### Finding the pressure for a target lattice parameter c in Al2GaInO6 (R3)

The question is at which pressure the lattice parameter c of Al2GaInO6 (R3) reaches 13.3582 Å, within 0.0090 Å. Calculations with PBEsol in Quantum ESPRESSO answer it. The only settings that can be computed are 0, 2.5, 5 and 7.5 GPa.

The first setting tried is 5 GPa. The calculation gives 13.4174 Å. The current value is too high. From physics, pressure usually shortens the lattice parameters. The search therefore moves to 7.5 GPa. This run gives 13.3577 Å.

This is within the tolerance of the target. The search stops here. If we interpolate between the runs, exactly 13.3582 Å corresponds to about 7.48 GPa.